**Biaxial strain in the (0001) plane needed to reach a target strain normal to the plane in Zn3GeO4 (R3m)**

At which biaxial strain in the (0001) plane does the strain normal to the plane of Zn3GeO4 (R3m) reach 0.85 %, within 0.09 %? This is answered here by calculations with rev-vdW-DF2 in Quantum ESPRESSO. For this question, results exist at -1, -0.5, +0.5 and +1 % only.

The first run, at −0.5 %, gives 0.42 %. The value so far is too low. Since a crystal that is stretched in a plane usually gets thinner across it, the next setting to try is −1 %, which gives 0.85 %. Since this lies within the tolerance, the search is finished.